Among 8 crystals of space group F-43m, we look for one with a maximum atomic spin moment of 2.773 μB, within 0.060 μB. The maximum atomic spin moment is calculated for one candidate at a time with LDA in VASP. The atomic positions and cell shapes come from an earlier relaxation with PBEsol, a different method from the one used for the values themselves. Earlier calculations already provide the density of states near the Fermi level of each candidate, as listed below.

| candidate | DOS within 0.2 eV of the Fermi level (states/eV per atom) |
|---|---|
| AlCoNiRu | 1.18 |
| TiCo4Mo | 1.75 |
| Mn2IrGe | 0.76 |
| AlCo4Mo | 1.39 |
| YHfFe4 | 0.94 |
| YZrFe4 | 0.96 |
| TiNbCo4 | 1.52 |
| LiTiFePt | 0.99 |

Among crystals of space group F-43m, a higher density of states near the Fermi level has mostly gone together with a smaller maximum atomic spin moment in earlier results, and the search makes use of this. The first candidate is TiCo4Mo, whose maximum atomic spin moment comes out at 0.000 μB. The last result lies below the target, which calls for a lower density of states near the Fermi level. The candidate Mn2IrGe, at 0.76 states/eV per atom, yields 2.781 μB. Mn2IrGe meets the target with 2.781 μB, after two runs.